Finding a crystal with a given volume per atom among crystals that contain barium

The aim was to find, among 13 crystals that contain barium, a crystal with a volume per atom of 16.00 Å³ within 0.80 Å³. Calculations used PET-MAD-S 1.6 in UPET, one candidate after another.

The known mean atomic mass of every candidate is listed below.

```
candidate                  mean atomic mass (u)
Ba2Sb (I4/mmm)                              132
Ba4Mg2In2SiGe3 (Fmm2)                        89
BaPbF6 (R-3m)                                57
BaHfNCl (R3m)                                91
Ba2LaTaO6 (Fm-3m)                            69
BaLiSb (P-6m2)                               89
BaAlAuH6 (F-43m)                             41
BaZrSeO2 (P4/mmm)                            68
BaSrTiSnO6 (F-43m)                           49
BaLiH3 (cubic perovskite)                    29
BaC2 (P6/mmm)                                54
BaAg4N2 (I4_1/amd)                           85
BaNbO3 (cubic perovskite)                    56
```

For crystals that contain barium, earlier results show that the volume per atom is mostly larger where the mean atomic mass is higher. The search made use of this.

The first calculation, for Ba4Mg2In2SiGe3, gives 31.10 Å³.

To lower the result, we chose BaSrTiSnO6, whose mean atomic mass is lower (49 u). This gives 13.06 Å³.

A linear estimate places the target near a mean atomic mass of 56 u. The closest remaining candidate is BaNbO3, with 56 u, which gives 13.81 Å³.

A straight line through the last two results puts the target at a mean atomic mass of about 76 u. Of the remaining candidates, Ba2LaTaO6 comes nearest (69 u). It gives 16.36 Å³.

The result lies within the tolerance. This crystal is the one sought for a target of 16.00 Å³, found after four runs.